Calculations with MACE-MPA-0, run in MACE 0.3.16, are used here to find the strain along [0001] under uniaxial stress that brings the maximum zone-centre phonon frequency without LO shift of Sc2Al2InN5 (R-3m) to 662.2 cm⁻¹ within 0.6 cm⁻¹. Runs are possible at -1, 0, +1 and +2 %, and at no other settings.

The first run, at 0 %, gives 659.3 cm⁻¹. That is too low, and one run does not show which way to go, so a second run is made at +2 %. It gives 650.5 cm⁻¹. Going by a straight line through the last two runs, the target should be near −0.7 %. The nearest setting, −1 %, produces 661.9 cm⁻¹. That is within the tolerance, so the search ends after three runs.